Tuning of Ga3InO6 (Cm) toward a target minimum direct gap by means of the biaxial strain in the (010) plane

The aim is to identify the biaxial strain in the (010) plane for which the minimum direct gap of Ga3InO6 (Cm) equals 1.613 eV to within 0.007 eV. This is addressed by calculations with SIESTA at the LDA level. The crystal structures were relaxed beforehand with PBE. Runs are possible at -3, -2, -1 and 0 % only, and no other settings were considered.

The first calculation, at −3 %, gives 1.649 eV. With the first run placed at the extreme setting and its value too high, all remaining candidates lay on one side. Of these, −2 % was calculated next and yielded 1.615 eV. This is within the tolerance of the target, 1.613 eV, and the search was ended after two runs.